Which of 13 crystals that contain oxygen has a density of 5.99 g/cm³, within 0.10 g/cm³? To find out, I calculated the density with rev-vdW-DF2 in CP2K for one candidate after another. Each candidate is listed below with its mean atomic mass, known in advance.

| candidate | mean atomic mass (u) |
|---|---|
| CrW3O12 (Cm) | 49.7 |
| FeO4 (C2/c) | 24.0 |
| WSiO5 (Pm) | 41.7 |
| ZrO2 (P4_2/nmc) | 41.1 |
| SnO2 (rutile) | 50.2 |
| WO2 (fluorite) | 71.9 |
| RbNb2O5 (Cmmm) | 43.9 |
| PbTiO3 (P4mm) | 60.6 |
| Nb2O5 (Pmmn) | 38.0 |
| KNaNb2O6 (P4/mmm) | 34.4 |
| LaCuO2 (R-3m) | 58.6 |
| SnO2 (Pbcn) | 50.2 |
| Ti3GeO8 (Cmmm) | 28.7 |

The choice of candidates follows earlier results for crystals that contain oxygen: there, those whose mean atomic mass is higher mostly have a density that is higher as well.

I started with Nb2O5, whose density came out as 4.44 g/cm³. The value lies below the target, so I went on to CrW3O12, whose mean atomic mass is higher (49.7 u). It gave 6.04 g/cm³. The value is close enough to 5.99 g/cm³, so this crystal is the one I wanted, found after two runs.